## Screening crystals that contain silicon by maximum zone-centre phonon frequency without LO shift

To find which of 13 crystals that contain silicon reaches a maximum zone-centre phonon frequency without LO shift of 790 cm⁻¹ (within 30 cm⁻¹), I calculated candidates one after the other using MACE-MPA-0 in MACE.

Earlier calculations already give the mean nearest-neighbour distance of every candidate, listed below.

```
candidate,structure,mean nearest-neighbour distance (Å)
Ni7PdSi8,Pm,2.30
Hf2SiGeO8,Cmm2,1.88
BaZrSi2,Amm2,2.76
Re2Si,P6_3/mmc,2.52
TiTaSi,Pnma,2.58
La4Mn3RuSi4,Pmm2,2.65
SiGe2C3,Cm,1.79
Sc2AlSi2,Immm,2.57
ZrHfSiGeO8,Cm,1.88
SnSiO4,P-3m1,1.74
Y3AlSi6N8O6,Cm,1.77
NbW2Si5Ge,Cm,2.63
Cu2HgSiTe4,I-42m,2.63
```

The guide here was a trend from earlier results for crystals that contain silicon, in which a larger mean nearest-neighbour distance mostly comes with a lower maximum zone-centre phonon frequency without LO shift.

I started with Cu2HgSiTe4, which gave 319 cm⁻¹. Since the result was too low, I moved to a crystal with a smaller mean nearest-neighbour distance, ZrHfSiGeO8 (1.88 Å), and got 775 cm⁻¹. Since this is within the tolerance, this crystal is the answer, found after two runs.